Which of 12 crystals that contain nitrogen has a density of 8.10 g/cm³, to within 0.40 g/cm³? Candidates are calculated one after another with MS0 in VASP. The following table lists the candidates together with their mean atomic mass, which is already known.

| candidate | structure | mean atomic mass (u) |
|---|---|---|
| CaTaNO2 | P4mm | 53.4 |
| TaMoN2 | P-6 | 76.2 |
| Ti4CN3 | Cmmm | 30.7 |
| LaZrN2 | R-3m | 64.5 |
| Hf4CN3 | Cmmm | 96.0 |
| Nb4CN3 | Cmmm | 53.2 |
| TaNbN2 | P-6 | 75.5 |
| CN | Pnnm | 13.0 |
| Hf2N | Pnnm | 123.7 |
| Si2N2O | Cmc2_1 | 20.0 |
| SiN | Pnnm | 21.0 |
| Zr4CN3 | Cmmm | 52.4 |

In earlier results for crystals that contain nitrogen, those with a higher mean atomic mass have, for the most part, a higher density. The selection of candidates takes this into account. The search begins with Ti4CN3, for which the calculated density is 5.26 g/cm³. Too low. The search turns to Nb4CN3, whose mean atomic mass of 53.2 u is higher, and finds 8.15 g/cm³. This is close enough to the target of 8.10 g/cm³, and the search concludes with this crystal after two runs.